Which biaxial strain in the (111) plane brings the volume per atom of GaAs (zinc blende) to 22.033 Å³ within 0.090 Å³? Runs with bond-order in LAMMPS 22 Jul 2025 answer this. Calculations exist for -4.5, -3, -1.5 and 0 % and for no other settings.

First run: −3 %, giving 21.787 Å³. The current value is too low, and stretching a crystal usually gives it more volume. We therefore try 0 % and get 22.714 Å³. From the last two runs, a straight line hits the target at roughly −2.2 %. At −1.5 %, the closest setting, the result is 22.247 Å³. Neighbouring settings −3 % and −1.5 % bracket the target of 22.033 Å³. Neither result is close enough. The nearer one is −1.5 %, with 22.247 Å³. A straight line between them meets the target at about −2.2 %.